This search looks for the pressure that brings the lattice parameter a of KLiSe (P4/nmm) to 4.3318 Å, with a tolerance of 0.0090 Å, using PBEsol calculations run in GPAW 26.7.0. The calculations are restricted to the following settings: 0, 1.5, 3 and 4.5 GPa.

At 0 GPa, the starting point, the result is 4.4578 Å.

With the value too high, the choice of the next setting follows from the fact that pressure usually shortens the lattice parameters. Accordingly, 1.5 GPa is tried next, and it yields 4.3880 Å.

Drawing a straight line through the two most recent points gives roughly 2.7 GPa for the target. The closest setting we can use is 3 GPa, and it yields 4.3298 Å.

Since this matches the target of 4.3318 Å within the tolerance, no further runs are needed.

All runs discussed so far are summarized in the following table, listed in the sequence in which they were carried out.

| pressure (GPa) | a (Å) |
|---|---|
| 0 | 4.4578 |
| 1.5 | 4.3880 |
| 3 | 4.3298 |